Pd2Ge (P-62m): setting the formation energy by means of the share of Ge replaced by Si

The question is at which share of Ge replaced by Si the formation energy of Pd2Ge (P-62m) reaches -0.72 eV/atom, within 0.01 eV/atom. Calculations with PET-OMAD-S in UPET provide the answer. Calculations are available only at 0, 33.3, 66.7 and 100 %, so the search is confined to these settings.

At 0 %, the initial run yields -0.59 eV/atom.

With the first run placed at one end of the range of settings and its result too high, the remaining candidates all lay on one side, and the following run, at 33.3 %, gave -0.64 eV/atom.

According to a linear estimate from the last two runs, the target lies near 87 %. At 100 %, the nearest setting available, the calculation yields -0.77 eV/atom.

From the last two runs, a linear estimate puts the target at roughly 74 %. The closest setting that can be used is 66.7 %, where the value is -0.72 eV/atom.

This is close enough to the target of -0.72 eV/atom, and the search ended after four runs.